My question here is which of 13 crystals of space group P3m1 reaches a transverse speed of sound of 3.39 km/s, with a tolerance of 0.08 km/s. I answered it by calculating candidates one after another with SevenNet-l3i5 in SevenNet 0.13.0. I begin with the mean nearest-neighbour distance of the candidates, known from earlier calculations and given in the table below.

```
candidate    mean nearest-neighbour distance (Å)
Zn2SeS                                    2.4013
In3SbAs2                                  2.7104
GaInAsN                                   2.1638
Cd4Hg2TeSe5                               2.7102
Mn4Hg2TeSe5                               2.6090
ZnHgS2                                    2.4248
AlGa4InAs6                                2.5129
MgZnCd2Te4                                2.7892
ScGaN2                                    1.9987
Si3Ge2Sn                                  2.4506
Y2Sc3AlN6                                 2.2667
Al3CuAg                                   2.5505
Al7Co4Ag3                                 2.5318
```

My choice is guided by earlier results for crystals of space group P3m1, in which those with a larger mean nearest-neighbour distance mostly show a lower transverse speed of sound.

A first calculation, for Al7Co4Ag3, gives 2.37 km/s.

As the value is too low, I went on to GaInAsN, whose mean nearest-neighbour distance of 2.1638 Å is smaller. The calculation gives 2.05 km/s.

The result for GaInAsN moved away from the target, contrary to the rule of thumb, so the mean nearest-neighbour distance is evidently not all that matters. I continue the search nonetheless. Since the value falls short of the target, the next candidate should have a smaller mean nearest-neighbour distance. I chose ScGaN2 (1.9987 Å) and obtained 3.35 km/s.

The calculation for ScGaN2 gives 3.35 km/s, which satisfies the target. I needed three runs in all.